It is to be determined at which biaxial strain in its plane the electron affinity of CoIrCl6 (single layer) is 5.322 eV, with a tolerance of 0.007 eV. PBE calculations in GPAW are used for this. For this question, results can be obtained at 0, +0.75, +1.5 and +2.25 % only.

A first run was made at +2.25 %, giving 5.454 eV.
Since the first run, at an extreme setting, gave a value that was too high, the settings on one side only are left. The next run is made with +0.75 %, giving 5.367 eV.
A straight line through the last two runs reaches the target at about -0.03 %. The nearest available setting, 0 %, was run next and gave 5.323 eV.
This agrees with the target of 5.322 eV within the tolerance. The search is therefore completed, after three runs.

All completed runs are given in the following table, listed in the order in which they were made.

| strain (%) | electron affinity (eV) |
|---|---|
| 2.25 | 5.454 |
| 0.75 | 5.367 |
| 0 | 5.323 |